Finding a crystal with a target formation energy among crystals that contain hafnium

This section describes a search among 10 crystals that contain hafnium for a formation energy of -0.77 eV/atom, within a tolerance of 0.10 eV/atom. Each candidate was calculated in turn with LDA as implemented in SIESTA. Earlier calculations give the mean nearest-neighbour distance of every candidate. These values are collected in the table below.

```
candidate            mean nearest-neighbour distance (Å)
Hf2MoSnS8 (P3m1)                                    2.50
HfTiO4 (I4_1md)                                     1.95
Hf3AlC (Pm-3m)                                      2.37
SrHfCu10 (P6/mmm)                                   2.48
Hf2TiRuN4 (Pmmm)                                    2.16
HfNb3O8 (Immm)                                      2.02
HfNi2 (cubic Laves)                                 2.52
HfTiCuP3 (Pmm2)                                     2.49
Hf2NbWC4 (C2/m)                                     2.21
HfWO4 (P2_1)                                        2.03
```

The choice is guided by earlier results for crystals that contain hafnium: those with a larger mean nearest-neighbour distance mostly also have a higher formation energy. We started with HfTiO4, which gives -3.74 eV/atom. This is too low, so the next candidate should have a larger mean nearest-neighbour distance. We chose SrHfCu10, with a mean nearest-neighbour distance of 2.48 Å, which gives 0.02 eV/atom. A linear estimate from the last two results places the target near a mean nearest-neighbour distance of 2.37 Å. The closest remaining candidate is Hf3AlC, at 2.37 Å, which gives -0.54 eV/atom. Since the result is too high, we moved to a smaller mean nearest-neighbour distance and calculated Hf2TiRuN4 (2.16 Å), obtaining -1.79 eV/atom. Since the result is too low, we moved to a larger mean nearest-neighbour distance and calculated Hf2NbWC4 (2.21 Å), obtaining -0.74 eV/atom. This crystal therefore meets the requirement, and no further candidates need to be calculated.